This study searches among 10 antimony-doped crystals for one with a maximum gap near the Fermi level of 0.963 eV, to within 0.080 eV, calculating candidates one by one with PBEsol in the unnamed plane-wave code.

Previous calculations supply the distance to the site's neighbours of all candidates, as shown in the table below.

```
candidate	crystal structure	defect	mean distance to neighbours (Å)
Zr3GeO8	Cmmm	Sb-doped, cell of 48 atoms	2.077
Mg2HfSiO6	R3	Sb-doped, cell of 40 atoms	2.135
MgCN2	R-3m	Sb-doped, cell of 64 atoms	2.479
MgHgTeSe	R3m	Sb-doped, cell of 28 atoms	2.733
Pb5Te2Se2S	R3m	Sb-doped, cell of 30 atoms	3.104
CdSiP2	I-42d	Sb-doped, cell of 32 atoms	2.566
HfTi2VO8	P2	Sb-doped, cell of 48 atoms	2.007
ZnSi2SnO7	C2	Sb-doped, cell of 33 atoms	1.996
Cd5HgS6	P3m1	Sb-doped, cell of 36 atoms	2.729
ZrO2	P2_1/c	Sb-doped, cell of 48 atoms	2.199
```

In earlier results for antimony-doped crystals, candidates with a larger distance to the site's neighbours have mostly had a smaller maximum gap near the Fermi level. This is used here to narrow the choice.

The search starts with Sb-doped Pb5Te2Se2S. Its calculated maximum gap near the Fermi level is 0.260 eV. The result lies below the target, so the next choice is Sb-doped MgHgTeSe, with a smaller distance to the site's neighbours of 2.733 Å. This gives 0.348 eV. As the result falls short of the target, we turn to a crystal with a smaller distance to the site's neighbours, namely Sb-doped MgCN2 (2.479 Å), which yields 2.437 eV. A straight line through the last two results puts the target at a distance to the site's neighbours of about 2.658 Å. Of the crystals left, Sb-doped Cd5HgS6 comes nearest (2.729 Å), and it gives 0.260 eV. A straight line through the last two results puts the target at a distance to the site's neighbours of about 2.648 Å. Of the candidates left, Sb-doped CdSiP2 (2.566 Å) comes nearest, and it gave 0.960 eV. The result falls within the tolerance, so this crystal is the one sought, found after five runs.